We want the pressure at which PtWSe4 (P2/m) has a volume per atom of 22.154 Å³, within 0.080 Å³. To find it, runs are made with optB88-vdW in SIESTA. Runs are possible at 0, 1, 2 and 4 GPa and at no other settings.

The search starts at 2 GPa. The result there is 21.725 Å³. The current value is too low. It is known that pressure lowers the volume per atom, so the appropriate next step is 0 GPa, for which the value is 22.727 Å³. Drawing a straight line through the last two results, we expect the target at about 1.1 GPa. The nearest setting we can use is 1 GPa. It gives 22.167 Å³. That is close enough to the target to count, and the search ends here.